# Search among crystals that contain cobalt for a crystal with a prescribed density of states at the Fermi level

The aim was to identify, among 11 crystals that contain cobalt, a crystal whose density of states at the Fermi level is 0.94 states/eV per atom to within 0.02 states/eV per atom, with each candidate calculated in turn by PBE in VASP.

From earlier calculations, the mean nearest-neighbour distance is available for all candidates. These values are listed below.

```
candidate,structure,mean nearest-neighbour distance (Å)
AlCoCu,P3m1,2.50
Co3InN,Pm-3m,2.08
Ti3Co3SiGe2,P-62m,2.45
AlInCo2Cu2,P-6m2,2.44
CoAg,R-3m,2.72
FeCo,Cmmm,2.45
Mn3Co3AsP2,P-62m,2.31
Mn3CoNi2P3,Amm2,2.25
CoAg,CsCl type,2.66
CoSi2,I4/mmm,2.34
CaCoO2,P4/mmm,2.05
```

In earlier results for crystals that contain cobalt, crystals with a larger mean nearest-neighbour distance mostly had a higher density of states at the Fermi level as well, which guides the selection here.

We began with AlInCo2Cu2, whose density of states at the Fermi level comes out as 0.52 states/eV per atom.

Since the result falls short of the target, we moved to a larger mean nearest-neighbour distance and calculated CoAg (R-3m) (2.72 Å), obtaining 0.95 states/eV per atom.

This matches the target of 0.94 states/eV per atom within the tolerance, so this crystal is the one in question.